In this search, the setting that changes is the biaxial strain in the (0001) plane, and the goal is a mean nearest-neighbour distance of 1.9695 Å for TiTaN2 (P3m1), within 0.0004 Å. All runs use PBEsol in Quantum ESPRESSO. Only the following settings can be computed: 0, +0.8, +1.6 and +2.4 %.

At 0 %, the starting point, the result is 1.9619 Å. With the current result too low, physics offers a clear hint: stretching a crystal usually moves its atoms apart. Following that hint, the search moves to +1.6 %, which gives 1.9681 Å. Continuing in the same direction, to +2.4 %, gives 1.9703 Å, since the previous step had not gone far enough. The search ends without a match. Between +1.6 % and +2.4 %, which sit next to each other among the available settings, the result passes through 1.9695 Å, but neither run lands close enough. Of the two, +2.4 % comes nearest, at 1.9703 Å. Interpolating in a straight line suggests the target would be reached at about +2.11 %.